The aim is a mean nearest-neighbour distance of 2.1221 Å for Ba2CaTi3O9 (P4/mmm), with a tolerance of 0.0005 Å. The required biaxial strain in the (001) plane is located by a series of rigid-ion Morse calculations in LAMMPS 22 Jul 2025. The settings considered here are restricted to 0, +0.5, +1 and +1.5 %.

The first run, at +1 %, yields 2.1296 Å.

It is known that stretching a crystal usually moves its atoms apart. With the current value too high, the calculation was therefore repeated at 0 %, which yielded 2.1221 Å. This meets the target: at 0 %, a value of 2.1221 Å is obtained, after two runs in total.